### Search over biaxial strain in the (010) plane for a wanted strain normal to the plane of Nb4AsP3 (C2)

At which biaxial strain in the (010) plane does the strain normal to the plane of Nb4AsP3 (C2) come to 0.899 %, within 0.200 %? Calculations with PBEsol, run in VASP, are used to settle this. The available settings are -2, -1, +1 and +2 %, and runs at any other setting are not possible.

Starting at +1 %, the workflow obtains -0.903 %. The value obtained so far is too low. Because a crystal that is stretched in a plane usually gets thinner across it, the search moves to -2 %, which gives 2.093 %. From the last two points, a linear estimate places the target at roughly -0.8 %. The run at -1 %, the closest setting on offer, returns 0.998 %. With this, the target of 0.899 % is met within the tolerance, and no further runs are needed.